# Share of Pb replaced by Pd required for a target density of states near the Fermi level of LaPb3 (Cu3Au type)

The share of Pb replaced by Pd is sought at which LaPb3 (Cu3Au type) has a density of states near the Fermi level of 0.25 states/eV per atom within 0.02 states/eV per atom. Each run is an rSCAN calculation in VASP. Structures had been relaxed with PBEsol before these calculations. The accessible settings are limited to 0, 33.3, 66.7 and 100 %.

The search begins at 0 %, giving 0.58 states/eV per atom. The first run used an extreme setting and gave a value that is too high, which leaves settings on one side only. The next is 33.3 %, giving 0.57 states/eV per atom. Not far enough yet. Continuing to 66.7 % gives 0.51 states/eV per atom. The last step fell short in the right direction, so 100 %, further on, comes next: 0.25 states/eV per atom. This meets the target within the tolerance, and no further runs are needed.